### How the biaxial strain in its plane controls the effective hole mass of SnSe (single layer)

Calculations with PBE in CP2K are used to find a biaxial strain in its plane for SnSe (single layer). At that setting, the effective hole mass should equal 0.08 mₑ within 0.01 mₑ. Calculations are available only at the following settings: -2, -1, 0, +1 and +2 %.

A first calculation at 0 % yields 0.13 mₑ.

So far the value is too high. To learn which way to go, we calculate at -2 % as well. This gives 0.09 mₑ.

This lies within the tolerance of the target, so the search ends.